# Matching a desired elastic constant C33 among crystals of space group R-3m that contain copper

This search aims to find which of 9 crystals of space group R-3m that contain copper reaches an elastic constant C33 of 285 GPa, to within 10 GPa. The calculations use r2SCAN in the unnamed code, one crystal after another.

Earlier calculations already provide the volume per atom of each candidate, listed in the table below.

```json
[
  {"candidate": "GaCuO2", "volume per atom (Å³)": 10.9},
  {"candidate": "InCuO2", "volume per atom (Å³)": 13.7},
  {"candidate": "CuBiO2", "volume per atom (Å³)": 17.2},
  {"candidate": "CuScO2", "volume per atom (Å³)": 12.7},
  {"candidate": "Cu4GeTe5", "volume per atom (Å³)": 21.4},
  {"candidate": "AlGaCu2O4", "volume per atom (Å³)": 10.4},
  {"candidate": "YCuO2", "volume per atom (Å³)": 15.3},
  {"candidate": "AlCu", "volume per atom (Å³)": 13.3},
  {"candidate": "Ti3Co4Cu", "volume per atom (Å³)": 12.2}
]
```

The choice is guided by a trend seen in earlier results for crystals of space group R-3m that contain copper: those with a larger volume per atom mostly have a lower elastic constant C33. First in line is CuBiO2, with a calculated elastic constant C33 of 206 GPa. Being too low, the result points towards a smaller volume per atom, so InCuO2 is tried next. Its volume per atom is 13.7 Å³, and it yields 350 GPa. A linear estimate places the target at a volume per atom of around 15.3 Å³, so the next candidate is YCuO2, whose volume per atom is 15.3 Å³. It gives 288 GPa. The result sits close enough to the target to settle the matter, and the search ends with this crystal after three runs.